The target is a density of 5.98 g/cm³ (within 0.01 g/cm³) for GaN (wurtzite). Calculations with PBE in the unnamed code locate the required pressure. The accessible settings are limited to 0, 0.9, 2.1 and 9 GPa.

At 0.9 GPa, the initial calculation yields 5.94 g/cm³.

At this stage the result is too low. It is known that pressure raises the density. The search therefore moves to 2.1 GPa, which yields 5.98 g/cm³. The result agrees with the target of 5.98 g/cm³ within the tolerance, and the search is complete.